# Picking one of the crystals that contain zirconium to match a formation energy

Target: formation energy equal to -2.325 eV/atom within 0.100 eV/atom, among 13 crystals that contain zirconium. Method LDA, code SIESTA 5.4.2, one candidate per run.

For reference, here is the mean nearest-neighbour distance of every candidate, taken from earlier calculations:

```
candidate     structure  mean nearest-neighbour distance (Å)
ZrNb5CN5           P3m1                                2.183
Zr3O             P6_322                                2.238
ZrTi3N4            C2/m                                2.087
Zr3HfN4           P-6m2                                2.255
ZrNbO4             R-3m                                2.138
ZrNbC2             R-3m                                2.252
ZrZn2       cubic Laves                                2.677
Zr2AlSi2           Immm                                2.549
ZrTi2CoSi4         Pmm2                                2.430
Zr3GeO8            Amm2                                1.969
ZrIr3        Cu3Au type                                2.765
Sr2ZrHfO6          I4/m                                2.153
Zr2SiGe            Pmmm                                2.720
```

In crystals that contain zirconium, the mean nearest-neighbour distance and formation energy have mostly moved together in earlier results: a larger mean nearest-neighbour distance, a higher formation energy. That is used to pick the next candidate.

I started with ZrNb5CN5. Result: -1.638 eV/atom.

Since the value is too high, a smaller mean nearest-neighbour distance is needed. ZrTi3N4, with 2.087 Å, gives -2.384 eV/atom.

That is close enough to -2.325 eV/atom to be within the tolerance, so this crystal is the one sought.